Which of 10 sheets that contain silicon has a density of states near the Fermi level of 0.33 states/eV per atom, within 0.01 states/eV per atom? The density of states near the Fermi level is calculated for one candidate at a time, with rev-vdW-DF2 in VASP 6.6.1. Listed below, for each candidate, is the mean nearest-neighbour distance as obtained in earlier calculations.

```
candidate,form,mean nearest-neighbour distance (Å)
ZnSiTe3,single layer,2.7267
MnSiS3,single layer,2.3213
CaSiTe3,2 layers,2.9075
Si3SnPbC3,single layer,2.0620
Si2SnC3,single layer,1.8368
Zn3SiSe,single layer,2.4640
Si4Ge2SnC3,2 layers,2.0363
SiPb3C2,2 layers,2.2612
ZnSiS3,single layer,2.3112
MgSiS3,"parallel, S over Si",2.3752
```

The choice was guided by earlier results for sheets that contain silicon, in which the density of states near the Fermi level is mostly higher where the mean nearest-neighbour distance is larger. The search begins with Si4Ge2SnC3, which gives 0.18 states/eV per atom. A crystal with a larger mean nearest-neighbour distance is required, as the last value is too low. MgSiS3, whose mean nearest-neighbour distance is 2.3752 Å, yields 0.33 states/eV per atom. The target of 0.33 states/eV per atom is matched within the tolerance by this crystal, and the search was closed after two runs.